We look for a crystal with a mean nearest-neighbour distance of 2.839 Å, within 0.050 Å, among 14 crystals that contain sodium. Each candidate is calculated separately with r2SCAN, using VASP.

The table below gives the known mean atomic mass of every candidate.

| candidate | structure | mean atomic mass (u) |
|---|---|---|
| NaMg5 | P-62m | 24.09 |
| NaSrSn2O6 | Cmmm | 44.40 |
| NaPb | R-3m | 115.09 |
| CsNa2Bi | Heusler | 96.97 |
| Cs2K3NaTeO2 | P-4m2 | 62.86 |
| Na6SeS2 | I4/mmm | 31.23 |
| NaCu4SeS3 | P3m1 | 50.26 |
| NaAgAs | P6_3/mmc | 68.59 |
| NaCrO2 | C2/m | 26.75 |
| K2NaTaNb2O9 | Pm | 40.80 |
| NaPC | Pmmn | 21.99 |
| NaInO | P4/mmm | 51.27 |
| KNaNb2O6 | Pmma | 34.39 |
| NaAs3 | R-3m | 61.94 |

Earlier results for crystals that contain sodium show that those with a higher mean atomic mass mostly have a larger mean nearest-neighbour distance. This trend guides the choice of the next candidate.

For NaInO, the first candidate, the result is 2.269 Å.

Since the last result is too low, CsNa2Bi is chosen next for its higher mean atomic mass of 96.97 u. The calculation gives 3.548 Å.

A straight line through the last two results puts the target at a mean atomic mass of about 71.64 u. Of the candidates left, NaAgAs (68.59 u) comes nearest, and it gave 2.818 Å.

That value is close enough to the target of 2.839 Å, so this crystal is the one sought.